## Choosing the biaxial strain in the (010) plane for a desired effective electron mass in TiMoN2O2 (C2/m)

The effective electron mass of TiMoN2O2 (C2/m) depends on the biaxial strain in the (010) plane, and the task is to find the setting at which it equals 0.95 mₑ within 0.01 mₑ. All calculations use PBEsol in VASP. It should be kept in mind that the runs are restricted to the settings -0.5, 0, +0.5 and +1 %.

The initial run is made at 0 % and gives 0.87 mₑ. The value lies below the target. Since one run alone does not indicate the direction to take, a second calculation is done at -0.5 %, which gives 0.94 mₑ. This is close enough to the target to end the search, which took two runs in total.